Which of 10 crystals that contain nitrogen has a transverse speed of sound of 3.379 km/s, within 0.030 km/s? The transverse speed of sound is calculated with SevenNet-0 in SevenNet, one candidate at a time.

We already know the mean atomic mass of each candidate. The values are these:

```
candidate	mean atomic mass (u)
TiSi2GeN4O2 (P1)	26
AlGa3In2N6 (P3m1)	46
Ta3NbN4 (C2)	86
TaNbCN (P-6m2)	75
TaNb3N4 (C2)	64
Y3Al3In2N8 (Cm)	43
AlGaInN3 (P3m1)	42
Nb8C7N (P-3m1)	53
HfTi4N4 (I4/m)	47
ZrTiCrN3 (Imm2)	39
```

In crystals that contain nitrogen, as earlier results show, the transverse speed of sound is mostly lower where the mean atomic mass is higher. This points to which candidate to take.

First, ZrTiCrN3 is calculated. The result is 3.892 km/s.

Since the value is too high, we choose TaNb3N4, whose mean atomic mass is higher, at 64 u. Its result is 3.880 km/s.

The value exceeds the target, which points to a crystal with a higher mean atomic mass. Ta3NbN4 has 86 u, and its calculation gives 3.362 km/s.

Its value matches the target of 3.379 km/s within the tolerance, and the search stops after three runs.